## Mean nearest-neighbour distance of ZnSiN2 (P3m1) as a function of biaxial strain in the (0001) plane

The target is a mean nearest-neighbour distance of 1.812 Å for ZnSiN2 (P3m1), within 0.001 Å. The setting to vary is the biaxial strain in the (0001) plane. Each run uses PBE in GPAW. Runs are possible only at -1.2, 0, +1.2 and +2.4 %.

First run: 0 %. Result: 1.795 Å. The value so far is too low. We know that stretching a crystal usually moves its atoms apart. So the next setting is +2.4 %. It gives 1.812 Å. This is within the tolerance. The search ends.